For ZnCdSeS (P3m1), a volume per atom of 23.79 Å³ is wanted, with a tolerance of 0.03 Å³. The biaxial strain in the (0001) plane is changed from run to run, and the volume per atom is calculated each time with PBEsol in SIESTA. Runs are restricted to a fixed set of settings, namely -1, -0.5, 0, +0.5 and +1 %.

A value of 24.08 Å³ is found in the first run, which is made at 0 %. So far the result is too high. It is known that stretching a crystal usually gives it more volume. Accordingly, -0.5 % is tried next, and 23.93 Å³ is obtained. A linear estimate from the last two runs puts the target at about -0.97 %. Since the nearest setting that can be used is -1 %, the next run is made there. It gives 23.78 Å³. The required accuracy has been reached, and the search is finished with three runs.

In the following table, the runs are shown in the sequence in which they were made.

```
strain (%),volume per atom (Å³)
0,24.08
-0.5,23.93
-1,23.78
```